The aim is to find the share of Ga replaced by In that brings the volume per atom of AlGa4AsP4 (Cm) to 24.73 Å³ with a tolerance of 0.20 Å³. Calculations are carried out at the PET-OMat-S+D3(BJ) level in UPET. The settings considered here are limited to 0, 25, 50, 75 and 100 %.

The first calculation, at 75 %, gives 23.73 Å³. As the result lies below the target and the direction of change is not yet known, a second calculation is carried out at 100 %. It gives 24.87 Å³.

The result agrees with 24.73 Å³ to within the tolerance, so the search ends here, after two runs in total. Interpolation indicates that exactly 24.73 Å³ corresponds to roughly 96.9 %.